Using Quantum ESPRESSO with LDA, we screen 11 point defects in crystals that contain nitrogen one by one for a defect formation energy of 2.5 eV within 0.5 eV.

Earlier calculations give the maximum shift of a host atom of each candidate:

| candidate | crystal structure | defect | max. shift of a host atom (Å) |
|---|---|---|---|
| HfTiN2 | P4/mmm | Ti-on-Hf antisite, cell of 32 atoms | 0.043 |
| GaAl3N4 | P3m1 | Al vacancy (site 1 of 3), cell of 31 atoms | 0.224 |
| Al2Ga2PN3 | Pmm2 | Al-on-Ga antisite (next to 4 N), cell of 32 atoms | 0.049 |
| ScAlN2 | P-6m2 | N vacancy (next to 2 Al and 3 Sc), cell of 47 atoms | 0.167 |
| Ti3WN4 | P-3m1 | N vacancy (next to 6 Ti), cell of 31 atoms | 0.046 |
| ZrTiN2 | P4/mmm | Zr-on-Ti antisite, cell of 32 atoms | 0.055 |
| Ge2SiN4 | Pm | Si vacancy (site 2 of 2), cell of 27 atoms | 0.879 |
| Ti2CN | R-3m | C vacancy, cell of 27 atoms | 0.105 |
| SrZrN2 | R-3m | Zr vacancy, cell of 27 atoms | 0.316 |
| GaN | zinc blende | N vacancy, cell of 31 atoms | 0.060 |
| Sc2AlN3 | P-3m1 | Al-on-Sc antisite, cell of 24 atoms | 0.081 |

The choice is guided by earlier results for point defects in crystals that contain nitrogen: those with a larger maximum shift of a host atom mostly have a higher defect formation energy.

The calculation begins with the Zr-on-Ti antisite in ZrTiN2 and yields −0.2 eV.

Since the value lies below the target, we turn to the Al vacancy in GaAl3N4, whose maximum shift of a host atom is larger at 0.224 Å. It gives 9.9 eV.

The linear estimate is a maximum shift of a host atom of about 0.100 Å. The C vacancy in Ti2CN, whose maximum shift of a host atom is 0.105 Å, comes nearest and gives 0.8 eV.

Joining the last two results by a straight line gives a maximum shift of a host atom of about 0.127 Å for the target. The N vacancy in ScAlN2, with 0.167 Å, is nearest and gives 4.1 eV.

No untried candidate has a maximum shift of a host atom between 0.105 Å and 0.167 Å, the interval implied by the results so far and by the rule guiding the search. The search therefore ends without a match. The closest result is 4.1 eV, for the N vacancy in ScAlN2.